We seek the biaxial strain in the (0001) plane at which GaN (wurtzite) has a minimum direct gap of 2.09 eV, within 0.01 eV. The answer comes from LDA calculations in GPAW. These calculations start from structures relaxed beforehand with PBEsol. The available settings are -1.6, -0.8, 0, +0.8 and +1.6 %. No others can be used.

The first run, at −1.6 %, gives 2.16 eV. The search started from an extreme setting. That run gave a value that was too high. All remaining settings therefore lie on one side. The next choice was 0 %, which gave 2.09 eV. This is close enough to the target of 2.09 eV. The search stops here.